## Volume per atom of Nb2W2Mo (C2/m) as a function of biaxial strain in the (001) plane

For Nb2W2Mo (C2/m), we searched for the biaxial strain in the (001) plane at which the volume per atom equals 15.492 Å³ to within 0.020 Å³, using LDA as implemented in GPAW 26.7.0. Only the settings -3, -2, -1 and 0 % are accessible in these calculations.

A first run at 0 % gives 15.845 Å³. At this point the value is too high. It is known that stretching a crystal usually gives it more volume. Following this, we chose -1 %, which gives 15.717 Å³. Fitting a straight line to the last two points gives an estimate of about -2.8 %. The next run is at the nearest available setting, -3 %, and gives 15.483 Å³. That result lies within the tolerance, so the search stops after three runs.